## Adjusting the strain normal to the plane of WMo3Se8 (Pmm2) by varying the biaxial strain in the (010) plane

The question is at which biaxial strain in the (010) plane the strain normal to the plane of WMo3Se8 (Pmm2) reaches 0.24 %, within 0.04 %. Calculations with GFN1-xTB in tblite provide the answer. Only the settings -1.5, -0.75, +0.75 and +1.5 % can be examined, as the runs are restricted to these values.

Starting at +0.75 %, the calculation gives -0.17 %. It is known that a crystal that is stretched in a plane usually gets thinner across it. As the result so far was too low, the search continued with -0.75 %, yielding 0.22 %. This lies within the tolerance, and the search ended there.